We seek the share of N replaced by C for which the Drude plasma energy of HfN (rock salt) equals 7.19 eV within 0.30 eV. The calculations are done with PBEsol using VASP 6.6.1. Calculations could be carried out at 0, 33.3, 66.7 and 100 % and at no other settings.

Run one is at 66.7 %, with a result of 5.74 eV.

The value is too low. A single run cannot show the trend, so we also run at 33.3 %. That gives 7.33 eV.

The target is reached at 33.3 %, with 7.33 eV. In total, two runs were made.

An interpolation between the runs places an exact value of 7.19 eV near 36.2 %.